Volume per atom across crystals that contain oxygen: locating a match

Here 12 crystals that contain oxygen are searched for a volume per atom of 10.80 Å³, within 0.20 Å³. PBEsol runs in the unnamed plane-wave code take them one after another.

The mean atomic mass is already known for every candidate:

```
candidate          mean atomic mass (u)
SnPbSO2 (I4mm)                    77.99
KLiNb2O6 (R3)                     32.78
NbAsO4 (Pnna)                     38.64
Ba3Ti2SnO9 (Cmmm)                 51.36
MgSnO2 (P2_1/m)                   43.75
HfTiV2O8 (Pmmm)                   38.02
MgSnO3 (Cmcm)                     38.20
PdPt3TeO3 (Pm)                   108.41
Ag2AsO3F (C2/c)                   51.09
LiNbCrO4 (P4_322)                 30.83
Ba2TiTaO6 (Fm-3m)                 59.95
TaNbO5 (Cm)                       50.55
```

Earlier results for crystals that contain oxygen show that a higher mean atomic mass mostly goes with a larger volume per atom. This guides the choice.

The first candidate is Ba2TiTaO6. Its volume per atom comes out as 13.04 Å³. The last result is above the target, so the search moves to a lower mean atomic mass. HfTiV2O8, with 38.02 u, gives 10.59 Å³. Joining the last two results by a straight line points to a mean atomic mass of roughly 39.90 u. NbAsO4 lies nearest with 38.64 u and yields 13.28 Å³. Too high. A crystal with a lower mean atomic mass comes next: MgSnO3, at 38.20 u. It gives 10.86 Å³. This is the crystal that was looked for.